Sought here is a crystal among 8 crystals that contain oxygen with a volume per atom of 24.144 Å³, within 0.400 Å³. Values come from MS2 in VASP, one candidate at a time. Already known for every candidate is its mean atomic mass, given here.

| candidate | structure | mean atomic mass (u) |
|---|---|---|
| Y2Tl2S3O | Pm | 87 |
| Y2GaInO6 | P-6m2 | 46 |
| HfPbO3 | cubic perovskite | 87 |
| CaGeSn2O6 | P4/mmm | 45 |
| Y4BiAsO4 | C2/m | 70 |
| WSnO5 | Cc | 55 |
| Y3ScO | Pm-3m | 66 |
| Ge3SnO8 | Immm | 39 |

The choice is guided by earlier results for crystals that contain oxygen: where the mean atomic mass is higher, the volume per atom is mostly larger too.

1. First up: WSnO5, with a volume per atom of 11.963 Å³.
2. Too low. Turning to a higher mean atomic mass, the next candidate is Y2Tl2S3O (87 u), which gives 24.336 Å³.

The search ends here, after two runs: this crystal meets the target, 24.144 Å³.